Our aim was to locate the biaxial strain in the (001) plane at which ZrTiNbN3 (I4mm) has a volume per atom of 11.113 Å³, allowing a deviation of 0.020 Å³, and we did this through a series of PBE calculations in Quantum ESPRESSO 7.5. The set of settings we were able to run comprises -1, -0.5, 0, +0.5 and +1 % and nothing else.

We began at 0 % and obtained 10.934 Å³.

Since stretching a crystal usually gives it more volume, and the value found so far was too low, the search shifted to +1 %, where the result was 11.101 Å³. That is close enough to the target of 11.113 Å³, and no further runs were needed.